## Selection of a crystal with a required minimum direct gap from crystals that contain gallium

The question addressed here is which of 13 crystals that contain gallium reaches a minimum direct gap of 3.225 eV, with a tolerance of 0.100 eV. It is answered by calculating the minimum direct gap with LDA in VASP, candidate by candidate. Relaxation of the crystal structures had been carried out beforehand with PBE.

Each candidate is listed below with its previously known mean atomic mass.

```
candidate   structure  mean atomic mass (u)
Ga2Te3             Cc                 104.4
Ga2O3            C2/m                  37.5
CsGaS2           C2/c                  66.7
Al3GaS6            R3                  34.3
GaAlAs2           R3m                  61.6
Ga8AsP7         F-43m                  53.1
Ga2In3AsP4        R3m                  68.3
AlGaO3           C2/m                  28.9
GaPO4          P3_121                  27.4
Sc2GaInN4       I-4m2                  41.3
AlGa5As6           R3                  68.8
Al3Ga2AsP4        R3m                  41.9
AlGaTeO6      P-42_1m                  35.6
```

For crystals that contain gallium, previous results show a tendency for the minimum direct gap to be smaller where the mean atomic mass is higher. This is used to guide the search.

The initial calculation, for Ga2In3AsP4, returns 0.146 eV. Too low. The search turns to GaPO4, whose mean atomic mass of 27.4 u is lower, and finds 4.355 eV. The straight line defined by the last two results meets the target at a mean atomic mass of approximately 38.4 u. The next calculation is therefore for Ga2O3, whose mean atomic mass of 37.5 u is the closest available, and it gives 1.929 eV. A straight line through the last two results puts the target at a mean atomic mass of about 32.1 u. Among the remaining candidates, Al3GaS6 comes nearest, with 34.3 u, and it gives 1.938 eV. This lies below the target. With its lower mean atomic mass of 28.9 u, AlGaO3 is calculated next and gives 3.235 eV. This lies within the tolerance around the target of 3.225 eV, so this crystal is the one sought. The search required five runs.